## Dependence of the mean nearest-neighbour distance of B3AsP2 (I-4m2) on strain along [100] under uniaxial stress

The search determines the strain along [100] under uniaxial stress at which the mean nearest-neighbour distance of B3AsP2 (I-4m2) reaches 1.979 Å to within 0.001 Å, using r2SCAN calculations in VASP. Results are available solely for -1, -0.5, 0, +0.5 and +1 %.

A first calculation at 0 % yields 1.986 Å.

The value so far is too high. Since stretching a crystal usually moves its atoms apart, the next run uses -1 %, which gives 1.979 Å. The target of 1.979 Å is thus met within the tolerance.